## Reaching a target change in volume per atom in Ti2SiPbO8 (P3m1) by adjusting the pressure

We want to find the pressure at which Ti2SiPbO8 (P3m1) has a change in volume per atom of -2.928 %, give or take 0.100 %. To find it, we run PBEsol calculations in the unnamed code. The available settings are limited to 1, 2, 3 and 4 GPa.

The first run, at 1 GPa, gives -1.051 %. The first run already used a setting at one end of the range, and its result came out too high. That leaves only the settings on one side, so the next run uses 3 GPa, which gives -2.993 %. That is within the tolerance, so the search ends here.